We have 10 films with (110) faces and want the one whose electron affinity is 4.494 eV, give or take 0.080 eV. Each candidate is calculated separately with LDA in GPAW. The crystal structures were relaxed beforehand with r2SCAN, not with the method used for these values. From earlier calculations we already know the band gap of each candidate:

```
candidate     crystal structure             film  band gap (eV)
MgScGa(110)        half-Heusler            9.0 Å           0.15
HgTe(110)           zinc blende            9.2 Å           0.68
InCuSe2(110)              I-42d            8.2 Å           0.61
PbS(110)              rock salt           12.5 Å           1.02
SnC(110)            zinc blende  5.4 Å, H-capped           2.23
SrCaTe2(110)             P4/mmm           19.4 Å           1.66
InAs(110)           zinc blende           17.2 Å           0.33
Pb2TeSe(110)               P4mm           12.7 Å           0.74
ZnO(110)            zinc blende            8.0 Å           1.20
BAs(110)            zinc blende           16.9 Å           0.25
```

For films with (110) faces, previous results suggest that the band gap and the electron affinity tend to move in opposite directions. So a candidate with a larger band gap is likely to have a smaller electron affinity.

1. The first candidate is InAs(110), and its electron affinity comes out at 4.600 eV.
2. To bring the value down, the next candidate needs a larger band gap. That is HgTe(110), with 0.68 eV, which gives 4.496 eV.

So this crystal is the one, found after two runs.